Using PBEsol in ABINIT 10.8.3, we search for the biaxial strain in the (001) plane that gives ScHf2Nb (Pmm2) a density of states near the Fermi level of 1.00 states/eV per atom, within a tolerance of 0.01 states/eV per atom. Only the settings -3, -2, -1 and 0 % can actually be computed here.

The first run, at -3 %, gives 1.06 states/eV per atom. We started at the edge of the range and landed too high. From here the search can only go one way, so we try -1 %. This gives 0.96 states/eV per atom. A linear estimate from the last two points puts the target near -1.8 %, so we run at -2 %, the closest setting, and get 1.00 states/eV per atom. That is within the tolerance, so the search ends here after three runs.